We want the pressure at which the volume per atom of BaCaW2O8 (I-4) comes to 14.7 Å³, give or take 0.1 Å³, and we are finding it with PET-OMat-S in UPET 0.3.1. Only 0, 5, 10 and 15 GPa are open to us as settings for the runs.

Starting from 0 GPa, we get 15.7 Å³. So far the result is too high. Since pressure lowers the volume per atom, we moved to 10 GPa next, and that gave 13.8 Å³. From the last two points, a straight line hits the target at roughly 5.3 GPa. The closest setting on offer is 5 GPa, with a result of 14.6 Å³. This meets the target of 14.7 Å³ within the tolerance, and the search is finished.